Which of these 8 crystals of space group Cmcm that contain oxygen reaches a band gap of 6.158 eV, to within 0.200 eV? Candidates were calculated one by one, AM05 in SIESTA 5.4.2.

Candidates with their known mean atomic mass:

| candidate | mean atomic mass (u) |
|---|---|
| LiTaO3 | 47.18 |
| LiTa2O5 | 56.10 |
| NaAuO2 | 62.99 |
| SiO2 | 20.03 |
| MgTi2O5 | 25.00 |
| Na2SeO4 | 26.99 |
| LiNb2O5 | 34.09 |
| Na2SO4 | 20.29 |

Among crystals of space group Cmcm that contain oxygen, a higher mean atomic mass has mostly gone with a smaller band gap in earlier results, so the search uses that.

Starting with Na2SeO4, the band gap comes out as 2.931 eV. The result is too low. SiO2, whose mean atomic mass is 20.03 u and so lower, gives 6.242 eV. That is close enough to 6.158 eV to be within the tolerance, so this crystal is the one sought.